Determination of the pressure at which ZnSiBiP (R3m) attains a prescribed volume per atom

This problem asks for the pressure that brings the volume per atom of ZnSiBiP (R3m) to 23.84 Å³, within 0.05 Å³. Each run is an AM05 calculation in SIESTA. Only the settings 0, 0.5, 1, 1.5 and 2 GPa are available for the runs.

The search begins at 0 GPa, where the result is 24.54 Å³.

The result so far is too high, and since pressure lowers the volume per atom, the setting 0.5 GPa is the appropriate next step. It gives 24.30 Å³.

A straight line through the last two runs reaches the target at about 1.46 GPa. The nearest available setting is 1.5 GPa, which gives 23.81 Å³.

The result agrees with the target of 23.84 Å³ within the tolerance, so the search is complete after three runs.